## Determination of the biaxial strain in the (001) plane that yields a target density in Ge2SiN4 (spinel)

At which biaxial strain in the (001) plane does the density of Ge2SiN4 (spinel) attain 6.110 g/cm³, within a tolerance of 0.010 g/cm³? This question is addressed by LDA calculations in CP2K. In the present work, only the settings -2.25, -1.5, -0.75 and 0 % were accessible to calculation.

The search starts at -1.5 % and returns 6.074 g/cm³.

The value obtained so far is too low. Since stretching a crystal usually lowers its density, the next run used -2.25 %, which gave 6.133 g/cm³. Although -2.25 % and -1.5 % are neighbouring settings whose results enclose the target of 6.110 g/cm³, both remain outside the tolerance. The search therefore ends without a match. The closest result, 6.133 g/cm³, belongs to -2.25 %, and interpolation suggests that the target would be reached at about -1.96 %.